## Finding the biaxial strain in the (100) plane that gives Si5GeN8 (Pm) a chosen maximum zone-centre phonon frequency without LO shift

The question here is which biaxial strain in the (100) plane sets the maximum zone-centre phonon frequency without LO shift of Si5GeN8 (Pm) to 1053.64 cm⁻¹, within 3.00 cm⁻¹, and we answer it with PBEsol calculations in the unnamed plane-wave code. Calculations are possible at -3.6, -2.4, -1.2 and 0 % and at no intermediate or further settings.

Our first run uses -2.4 % and returns 1072.53 cm⁻¹. This lies above the target, and a single run does not show which way to go, so we make a second run at -3.6 %, which gives 1092.42 cm⁻¹.

The last two runs, joined by a straight line, point to about -1.3 %. At -1.2 %, the nearest available setting, the result is 1052.10 cm⁻¹. The result meets the target within the tolerance, and the search stops after three runs.